## Finding the strain along [010] under uniaxial stress that gives Sc5InN6 (P2/m) a chosen maximum zone-centre phonon frequency without LO shift

Which strain along [010] under uniaxial stress gives Sc5InN6 (P2/m) a maximum zone-centre phonon frequency without LO shift of 633.9 cm⁻¹, within 0.8 cm⁻¹? To find out, we calculate the maximum zone-centre phonon frequency without LO shift with MACE-MPA-0 in MACE at several settings. Only the settings -2, -1, 0, +1 and +2 % are open to calculation, and no values in between can be tried.

The first run, at +1 %, gives 621.5 cm⁻¹. We are below the target, and one run cannot show the way. A second run, at +2 %, gives 617.3 cm⁻¹. A linear estimate from the last two runs puts the target near −2.0 %. The nearest setting we can use is −2 %, and it gives 634.2 cm⁻¹. This meets the tolerance, and no further runs are needed.